Tuning the band gap of GeSnO4 (Cmmm) by biaxial strain in the (001) plane

Calculations with G0W0@PBE in VASP 6.6.1 are used to find the biaxial strain in the (001) plane that brings the band gap of GeSnO4 (Cmmm) to 2.72 eV, within 0.01 eV. The geometries come from an earlier relaxation with PBEsol. Calculations can be done at -0.5, 0, +0.5 and +1 % and at no other setting.

The first value, obtained at 0 %, is 2.64 eV. This is too low, and one run does not show which way to go, so a second run is made at +0.5 %. It gives 2.57 eV.

A linear estimate from the last two runs puts the target at about -0.57 %. The nearest available setting, -0.5 %, gives 2.72 eV. With this value the target of 2.72 eV is met, and no further run is needed.